This entry looks for the pressure at which Pt (fcc) has an electron–phonon coupling constant of 0.647, within 0.008. The runs use r2SCAN in the unnamed plane-wave code. Runs are available only at 0, 5, 10 and 20 GPa.

First run: 0.696 at 0 GPa. The search began at the end of the range. That first value was too high. So the remaining settings all lie on one side. Next comes 5 GPa, which gives 0.645. This is within the tolerance of the target. The search ends.